# Matching a target effective electron mass within crystals of 5 elements

The task is to find, among 13 crystals of 5 elements, one with an effective electron mass of 0.091 mₑ, to within 0.020 mₑ. Each candidate needs its own PBEsol calculation in the unnamed code. For each candidate we already know the band gap from previous calculations, as the table shows.

```
candidate,band gap (eV)
Al2Ga2SbAs2P (Cm),0.516
Mg3Zn2CdSe3S3 (P31m),1.736
RbKAlAgF6 (F-43m),3.010
Zn2AlAgSe2S2 (Fmm2),1.402
CaMg2ZnCd2Se6 (Cm),1.453
Cu2SeC2SN2 (Pm),1.968
Hf3SiGe2Sn2O16 (Pmm2),1.810
Cs2InAgBr3Cl3 (Fmm2),0.308
KNaAlGaTe4 (I222),0.796
Al3Ga2In3As2P6 (P1),1.061
LaNbPb2S2O4 (Pmm2),1.334
Al5In2SbAsP5 (Cm),0.802
MgAg2GeSe2S2 (Fmm2),0.325
```

We pick candidates with a simple rule that holds for crystals of 5 elements: a larger band gap usually comes with a larger effective electron mass. RbKAlAgF6 comes first, with an effective electron mass of 0.533 mₑ. The result lies above the target. You move to a smaller band gap and pick Cu2SeC2SN2 (1.968 eV), which yields 1.692 mₑ. The rule of thumb fails for Cu2SeC2SN2, whose result lies further from the target. Other factors besides the band gap matter, and the search continues. Since the value exceeds the target, MgAg2GeSe2S2 comes next, with a smaller band gap of 0.325 eV. It gives 0.092 mₑ. That matches the target of 0.091 mₑ, and the search ends after three runs.